The aim is to find the biaxial strain in the (0001) plane at which Al3GaO6 (R3) has a density of 4.41 g/cm³, within 0.01 g/cm³. Each run is a PBE calculation in VASP. The search is limited to the settings 0, +0.8, +1.6 and +2.4 %, since runs are possible there and nowhere else.

The first setting is +0.8 %, and it gives 4.46 g/cm³. So far the result is too high. It is known that stretching a crystal usually lowers its density. This points to +1.6 % as the next setting, which gives 4.41 g/cm³. That meets the target within the tolerance, so the search finishes with two runs.